The density of WMoN2 (P-3m1) should come to 12.69 g/cm³, within 0.01 g/cm³. The question is which strain along [0001] under uniaxial stress achieves this, and PET-OMat-S calculations in UPET settle it. The calculations could be run only at -1.5, 0, +1.5 and +3 %.

The search begins at 0 %, which gives 12.62 g/cm³. The value stands too low at this point. Because stretching a crystal usually lowers its density, the right move is clear. The search goes to -1.5 %. There it finds 12.70 g/cm³. The value falls within the tolerance. With two runs, the search is complete.